To find the biaxial strain in the (0001) plane at which VCr3Si4 (R3) attains a density of 5.418 g/cm³, within 0.008 g/cm³, we performed a series of PBEsol calculations with GPAW. Since runs are possible only at 0, +0.8, +1.6 and +2.4 %, the answer is restricted to these values.

At +2.4 %, the initial run gives 5.308 g/cm³.

It is known that stretching a crystal usually lowers its density. As the current result was too low, this pointed to +0.8 % as the next setting, and the run there gave 5.415 g/cm³. This value lies within the tolerance, so the search was complete after two runs.